The density of ZnO (wurtzite) depends on the share of O replaced by S. We seek the setting that gives 4.48 g/cm³, within 0.08 g/cm³, using calculations with PBEsol in Quantum ESPRESSO. The admissible settings for a run are 0, 25, 50, 75 and 100 %. No other values can be treated.

The calculation at 100 %, our starting point, gives 4.21 g/cm³.

The first run was placed at one end of the range of settings, and its result came out too low. Only settings on one side are left to try, so the search moves to 75 %, which gives 4.50 g/cm³. The result therefore meets the target within the tolerance. In total, two runs were needed.